**Matching a wanted substitution energy within a set of point defects in crystals that contain gallium**

Here we search 10 point defects in crystals that contain gallium for a substitution energy of 4.833 eV, allowing 0.200 eV. The calculations use PBE in VASP 6.6.1 and treat one candidate at a time.

The table below summarizes the change in volume per atom of each candidate, taken from earlier calculations.

| candidate | crystal structure | defect | change in volume (%) |
|---|---|---|---|
| ScGaN2 | R-3m | Sn-doped, cell of 28 atoms | 1.97 |
| GaIn3As2P2 | P-4m2 | Si-doped, cell of 32 atoms | 0.33 |
| ScGa2InO6 | R3 | Cd-doped, cell of 40 atoms | 0.36 |
| Sc3GaN4 | Pm | Sb-doped, cell of 32 atoms | 9.91 |
| Ti2Ga | P6_3/mmc | Sn-doped, cell of 36 atoms | 1.20 |
| GaIn2P3 | P3m1 | Mg-doped, cell of 24 atoms | -0.78 |
| Al3GaInAs5 | R3m | Ge-doped, cell of 40 atoms | 0.78 |
| AlGaIn2O6 | P-6m2 | Si-doped, cell of 30 atoms | -2.83 |
| Al2GaInO6 | R3 | W-doped, cell of 40 atoms | 0.02 |
| Al3GaO6 | R-3 | Pb-doped, cell of 40 atoms | 4.38 |

Earlier results for point defects in crystals that contain gallium show that those with a larger change in volume per atom mostly have a higher substitution energy. We use this to guide the choice of candidates. We start the search with Si-doped GaIn3As2P2 and obtain 1.138 eV. We are below the target, and a crystal with a larger change in volume per atom comes next: Sb-doped Sc3GaN4, at 9.91 %. Its result is 5.208 eV. Since the value is too high, the next candidate should have a smaller change in volume per atom. We take Pb-doped Al3GaO6, with 4.38 %, which gives 4.908 eV. That matches the target of 4.833 eV, so this is the crystal we wanted, and the search is complete after three runs.